We sought the strain along [0001] under uniaxial stress at which the uniaxial stress of SiO2 (P6_222) reached -1.35 GPa to within 0.20 GPa, using LDA calculations in VASP 6.6.1. Runs were possible only at -1.6, -0.8, +0.8 and +1.6 %.

The first run, at +1.6 %, gave 1.60 GPa. So far the value had been too high. As more stretching needs more tensile stress, the search continued at -0.8 %, where the result was -0.76 GPa. A linear estimate from the last two runs put the target near -1.40 %, so we ran at -1.6 %, the closest setting available. It gave -1.49 GPa. This met the target of -1.35 GPa within the tolerance after three runs in total.